The task is to find a crystal among 11 films that contain oxygen whose ionisation energy is 4.7 eV. A deviation of 0.1 eV is allowed. We calculate one candidate after another with PBE in VASP 6.6.1. The band gap of each candidate was calculated earlier. The next table gives these values.

| candidate | crystal structure | film | band gap (eV) |
|---|---|---|---|
| Mg2ZnCdO4(110) | P4mm | 11.1 Å | 0.928 |
| SnO2(110) | I-42d | 6.2 Å | 1.688 |
| Na2HgO2(100) | I4/mmm | 3.5 Å | 1.614 |
| Y2O3(11-20) | P-3m1 | 3.7 Å | 2.770 |
| ZrHfO4(110) | I4_1/a | 3.6 Å | 3.709 |
| SrTiO3(100) | I4/mcm | 11.1 Å | 2.489 |
| LuScO3(001) | C2/m | 5.9 Å | 3.718 |
| Nb2O5(100) | C2/m | 13.0 Å | 1.426 |
| LaNbO4(001) | I4_1/a | 8.8 Å | 3.897 |
| LuTaO4(010) | Pc | 10.2 Å | 4.615 |
| Mg5ZnO6(100) | C2/m | 4.5 Å | 0.521 |

Among films that contain oxygen, a larger band gap mostly goes with a higher ionisation energy. This is known from earlier results. It guides the choice of candidates. We begin with SrTiO3(100), which gives 6.2 eV. The result is above the target. The next candidate should have a smaller band gap. We take Mg2ZnCdO4(110), whose band gap is 0.928 eV. It gives 4.7 eV. The value agrees with 4.7 eV within the tolerance. So this crystal is the one we wanted.